### Finding a crystal among films that contain oxygen that has the wanted ionisation energy

Which of these 11 films that contain oxygen has an ionisation energy of 6.25 eV, within 0.10 eV? The ionisation energy is calculated with PBEsol in VASP 6.6.1, one candidate at a time. The mean nearest-neighbour distance of every candidate is already known from earlier calculations:

```json
[
  {"candidate": "HfTiO4(010)", "crystal structure": "Pc", "film": "9.4 Å", "mean nearest-neighbour distance (Å)": 1.8875},
  {"candidate": "SiGeO4(001)", "crystal structure": "P2_1/c", "film": "9.3 Å", "mean nearest-neighbour distance (Å)": 1.7317},
  {"candidate": "AlGaO3(10-11)", "crystal structure": "R-3", "film": "4.0 Å", "mean nearest-neighbour distance (Å)": 1.8330},
  {"candidate": "MgSnO3(001)", "crystal structure": "C2/m", "film": "12.0 Å", "mean nearest-neighbour distance (Å)": 1.9654},
  {"candidate": "Nb2O5(010)", "crystal structure": "Pmmn", "film": "12.9 Å", "mean nearest-neighbour distance (Å)": 1.8647},
  {"candidate": "Y3AlO6(010)", "crystal structure": "Cm", "film": "6.9 Å", "mean nearest-neighbour distance (Å)": 2.0001},
  {"candidate": "Cs2BrClO6(010)", "crystal structure": "Cm", "film": "6.4 Å", "mean nearest-neighbour distance (Å)": 1.8816},
  {"candidate": "V2O5(010)", "crystal structure": "Pmmn", "film": "11.5 Å", "mean nearest-neighbour distance (Å)": 1.6963},
  {"candidate": "Sr2TiO4(001)", "crystal structure": "I4/mmm", "film": "6.3 Å", "mean nearest-neighbour distance (Å)": 2.1482},
  {"candidate": "YZnPO(11-20)", "crystal structure": "R-3m", "film": "3.8 Å", "mean nearest-neighbour distance (Å)": 2.2091},
  {"candidate": "KScO2(11-20)", "crystal structure": "R-3m", "film": "8.0 Å", "mean nearest-neighbour distance (Å)": 2.1984}
]
```

Since earlier results for films that contain oxygen show a larger mean nearest-neighbour distance mostly going with a lower ionisation energy, the search follows that pattern when choosing candidates. Starting with Sr2TiO4(001), we get 4.06 eV. Too low. We move to a smaller mean nearest-neighbour distance and try Nb2O5(010) (1.8647 Å), which gives 5.80 eV. The last two results, joined by a straight line, point to a mean nearest-neighbour distance near 1.7914 Å. Of the remaining crystals, AlGaO3(10-11) fits best (1.8330 Å). Its result is 6.22 eV. So this is the crystal we were looking for.